We want to find the thickness of a film with (10-10) faces that brings the band gap of AlN (wurtzite) to 3.900 eV, with a tolerance of 0.010 eV, using HSE06@PBE calculations in GPAW. The crystal structures used here had been relaxed beforehand with another method, PBEsol. Only the settings 5.4, 8.1, 10.8 and 13.5 Å are open to calculation, so the search proceeds over this list alone.

Our first run is made at 5.4 Å, and it gives 3.767 eV. The value from the first run, made at an extreme setting, is too low. Because no setting lies further out on that side, the search must turn toward the others, and the next run, with 8.1 Å, gives 3.794 eV.

Since the last step helped but fell short, we go on to 10.8 Å, which gives 3.906 eV. The result is within the tolerance of the target, so we stop here, having made three runs.